For SiGe (P-6m2), I determine with r2SCAN calculations in the unnamed plane-wave code the thickness of a hydrogen-capped film with (11-20) faces at which the band gap comes to 1.52 eV within 0.05 eV. Only the settings 5.9, 7.8, 9.8 and 11.7 Å could be computed, so the answer has to be chosen from among them.

I begin at 7.8 Å, where I find 1.75 eV. The value so far exceeds the target. To find the right direction, I make a second run at 11.7 Å and find 1.27 eV.

Since the results at 7.8 Å and 11.7 Å bracket the target, I choose 9.8 Å, between them, and obtain 1.49 eV. The result agrees with 1.52 eV within the tolerance, which concluded the search. In total I made three runs.